**Looking through selenium-doped crystals for a crystal of the right change in volume per atom**

We want to find, among 8 selenium-doped crystals, one with a change in volume per atom of 1.09 % (within 0.20 %). Each candidate is calculated in turn using r2SCAN in the unnamed plane-wave code.

Here is the distance to the site's neighbours for each candidate, taken from earlier calculations:

| candidate | crystal structure | defect | mean distance to neighbours (Å) |
|---|---|---|---|
| Bi2SiO5 | Cmc2_1 | Se-doped, cell of 32 atoms | 2.192 |
| NaBiS2 | R-3m | Se-doped, cell of 28 atoms | 2.946 |
| Cu2GeS3 | Imm2 | Se-doped, cell of 30 atoms | 2.383 |
| BaLa2PdO5 | P4/mbm | Se-doped, cell of 36 atoms | 2.305 |
| Cd2Si2As3P | C2 | Se-doped, cell of 32 atoms | 2.602 |
| Rb3Cr2Cl9 | P6_3/mmc | Se-doped, cell of 28 atoms | 2.453 |
| Sr2TaAlO6 | Fm-3m | Se-doped, cell of 40 atoms | 2.391 |
| MgWO4 | P2/c | Se-doped, cell of 24 atoms | 2.291 |

Earlier results show that, for selenium-doped crystals, those with a larger distance to the site's neighbours mostly have a smaller change in volume per atom. The choice of candidates follows this.

The first candidate is Se-doped BaLa2PdO5, with a change in volume per atom of 4.05 %. That is too high, so the next candidate should have a larger distance to the site's neighbours: Se-doped Rb3Cr2Cl9, with 2.453 Å. It gives 1.04 %. That is within tolerance, so this crystal is the answer to the search.